The task is to find the strain along the line at right angles to a shortest lattice vector under uniaxial stress at which Y2C2IBr (single layer) has a film height of 6.76 Å, within 0.01 Å. The runs use SevenNet-l3i5 in SevenNet. Only the following settings are available: -3, -1.5, 0, +1.5 and +3 %.

Start at 0 %. Result: 6.79 Å. The result exceeds the target. To find the direction, a second run is made at −3 %. Result: 6.89 Å. From the last two runs, a straight line puts the target at about +0.9 %. At +1.5 % the value is 6.74 Å. The target of 6.76 Å sits between two neighbouring settings, 0 % and +1.5 %. Neither result is within the tolerance. The best available choice is +1.5 %, which gives 6.74 Å. A linear estimate places the target at about +0.9 %.